At which biaxial strain in the (0001) plane does Co3NiSi8 (R-3m) attain a mean nearest-neighbour distance of 2.2957 Å, within 0.0020 Å? The question was addressed by a series of MACE-MPA-0 calculations in MACE. Calculations are available only at -3, -2, -1 and 0 %.

An initial calculation at -3 % resulted in 2.2916 Å.

Because stretching a crystal usually moves its atoms apart, a result that is too low indicates on which side the next setting lies. -2 % was therefore run, giving 2.3002 Å. Between -3 % and -2 %, two adjacent settings, the target of 2.2957 Å is crossed, but neither result is close enough to it. The nearest value is 2.2916 Å, for -3 %. By linear interpolation, the target would be reached at about -2.5 %.